The question for TiSi (Cmmm) is which biaxial strain in the (001) plane gives a density of 4.33 g/cm³ within 0.01 g/cm³. Runs with PBE in CP2K 2026.2 settle it. The available runs cover -4.5, -3, -1.5 and 0 % and no other settings.

Starting from −1.5 %, the calculation returns 4.40 g/cm³. The current result is too high, and stretching a crystal usually lowers its density. The search accordingly continues with 0 % and obtains 4.33 g/cm³. That meets the target of 4.33 g/cm³ within the tolerance. The search ends after two runs.